At which strain along [0001] under uniaxial stress does the transverse strain of Zn2SiGeSe6 (R3) reach -0.109 %, within 0.010 %? We answer this with HSE06+D3(BJ) calculations in the unnamed code. The calculations cover only the settings -1.5, -0.75, +0.75 and +1.5 %.

We begin at +0.75 % and obtain -0.058 %. So far the value is too high. Given that a crystal that is stretched in one direction usually shrinks across it, the search turns to +1.5 %, where the calculation yields -0.112 %. The value falls within the tolerance, which concludes the search. To reach exactly -0.109 %, interpolation between the runs suggests about +1.458 %.